The target is a maximum zone-centre phonon frequency without LO shift of 628.18 cm⁻¹, within 20.00 cm⁻¹, among 8 crystals of four elements. Each candidate is calculated in turn with SevenNet-0, using SevenNet.

For every candidate the mean atomic mass is already available:

| candidate | structure | mean atomic mass (u) |
|---|---|---|
| Ba2NbBiO6 | Amm2 | 67.25 |
| Al5Ni3CuIr | P4mm | 56.68 |
| Zr2HfWSi4 | Pm | 82.14 |
| YSc2In2N5 | Imm2 | 47.85 |
| BaTi2SnO7 | Imma | 42.16 |
| W3MoSi7Ge | I4mm | 76.39 |
| LiTi2AlO6 | P4/mmm | 22.57 |
| TaNbV2O10 | P4 | 38.27 |

Within crystals of four elements, earlier results link a higher mean atomic mass to a lower maximum zone-centre phonon frequency without LO shift in most cases, which guides the choice of candidates. The search opens with W3MoSi7Ge, whose maximum zone-centre phonon frequency without LO shift comes out as 335.59 cm⁻¹. With the result too low, Al5Ni3CuIr is chosen for its lower mean atomic mass of 56.68 u. It returns 345.18 cm⁻¹. Since the result falls short of the target, BaTi2SnO7 follows, its mean atomic mass being lower at 42.16 u. The result is 978.62 cm⁻¹. Joining the two latest results by a straight line points to a mean atomic mass of roughly 50.19 u. YSc2In2N5, with 47.85 u, is nearest among those left and yields 538.39 cm⁻¹. Results so far, together with the search rule, put the mean atomic mass of the sought crystal between 42.16 u and 47.85 u. Among the untried candidates, none lies in this range, so the search stops here after four runs. The closest value, 538.39 cm⁻¹, was that of YSc2In2N5.